At what biaxial strain in the (001) plane is the density of AlGa5P6 (C222) equal to 3.935 g/cm³, within 0.010 g/cm³? r2SCAN calculations in the unnamed plane-wave code give the answer. Calculations can be done at -2.4, -1.2, 0, +1.2 and +2.4 % and at no other setting.

The search starts at 0 %, with a result of 3.826 g/cm³. -1.2 % comes next, because stretching a crystal usually lowers its density and the value so far is too low. It gives 3.879 g/cm³. A straight line through the two latest runs points to about -2.5 %. The run at -2.4 %, closest to it, gives 3.935 g/cm³. This meets the target of 3.935 g/cm³ within the tolerance, and the search ends after three runs.